Calculations with PBEsol in SIESTA 5.4.2 are used to establish the pressure that gives SrO (rock salt) a change in volume per atom of −4.341 %, to within 0.500 %. No settings other than 3, 6, 9 and 12 GPa are available for runs.

At 3 GPa, a value of −2.945 % is obtained. The first run was made at an extreme of the available settings, and the value obtained was too high. Only the settings on one side therefore remain, and 9 GPa is taken next. It gives −7.682 %.

From a straight line through the two latest points, the target is expected at about 4.8 GPa. A run at 6 GPa, the nearest possible setting, gives −5.457 %. The results for 3 GPa and 6 GPa, two adjacent settings, bracket the target of −4.341 %, yet neither lies within the tolerance, so no setting can be given. Of the two, 6 GPa comes closest, with −5.457 %. The target is reached at about 4.7 GPa when a straight line is drawn between the two results.